### On the share of Si replaced by Sn required for a given longitudinal speed of sound of SiC (zinc blende)

The aim is to find the share of Si replaced by Sn at which the longitudinal speed of sound of SiC (zinc blende) equals 8.574 km/s, within a tolerance of 0.300 km/s. The calculations use MACE-MPA-0 in MACE. The set of settings at which calculations were possible is limited to 0, 25, 50, 75 and 100 %.

The starting point is 100 %, for which the calculation returns 5.416 km/s.
A value that is too low at an extreme setting leaves only one direction open. Accordingly, 75 % was examined next, and it gave 6.389 km/s.
Drawing a straight line through the two most recent results suggests about 19 %. The run is therefore made at 25 %, the nearest available setting, and yields 8.637 km/s.
Since this agrees with the target of 8.574 km/s to within the tolerance, the search concludes after three runs.